Finding the biaxial strain in the (001) plane that gives ZrHfO4 (P-4m2) a chosen density

At which biaxial strain in the (001) plane does the density of ZrHfO4 (P-4m2) come to 8.093 g/cm³, within 0.020 g/cm³? I answered this with calculations using PET-OMat-S in UPET 0.3.1. Only -1, 0, +1 and +2 % can be used as settings.

The first run, at +1 %, gives 7.974 g/cm³. I found the value to be too low. As stretching a crystal usually lowers its density, the next setting to try was −1 %, and it gave 8.229 g/cm³.

A linear estimate from the last two points gives about +0.1 %, so I chose the nearest available setting, 0 %. This yields 8.101 g/cm³. This falls within the tolerance, which ends the search after three runs.